### Finding among films with (11-20) faces that contain palladium a crystal with a target surface energy

Out of 12 films with (11-20) faces that contain palladium, the aim was to find one with a surface energy of 1.76 J/m², allowing 0.03 J/m². Candidates were calculated one after another with EAM in LAMMPS 22 Jul 2025.

The mean nearest-neighbour distance of each candidate was already known from earlier calculations and is listed below.

| candidate | crystal structure | film | mean nearest-neighbour distance (Å) |
|---|---|---|---|
| Ag3Pd(11-20) | P-6m2 | 8.5 Å | 2.743 |
| Co2NiPd(11-20) | R-3m | 6.4 Å | 2.476 |
| AgAu2Pd(11-20) | P-6m2 | 5.8 Å | 2.698 |
| Ag2Pd7(11-20) | P-31m | 9.6 Å | 2.683 |
| CoNiPd(11-20) | P3m1 | 3.9 Å | 2.474 |
| CoPd(11-20) | R-3m | 6.7 Å | 2.547 |
| PdPt(11-20) | R-3m | 6.9 Å | 2.639 |
| Ni4PdPt2(11-20) | R3m | 5.3 Å | 2.497 |
| AuPd(11-20) | R-3m | 7.0 Å | 2.701 |
| FePd(11-20) | R-3m | 4.0 Å | 2.548 |
| NiPd(11-20) | R-3m | 8.0 Å | 2.549 |
| Ni2Pd(11-20) | P-3m1 | 5.2 Å | 2.487 |

The choice was guided by earlier results for films with (11-20) faces that contain palladium: among them, a larger mean nearest-neighbour distance mostly came with a lower surface energy.

1. The first candidate was Co2NiPd(11-20), whose surface energy came out as 1.93 J/m².
2. Being too high, the result led to the choice of CoPd(11-20), a crystal with a larger mean nearest-neighbour distance of 2.547 Å, which yielded 1.90 J/m².
3. The last value exceeded the target, so NiPd(11-20), with its larger mean nearest-neighbour distance of 2.549 Å, was calculated next, giving 1.76 J/m².

This crystal met the target within the tolerance, and the search ended after three runs.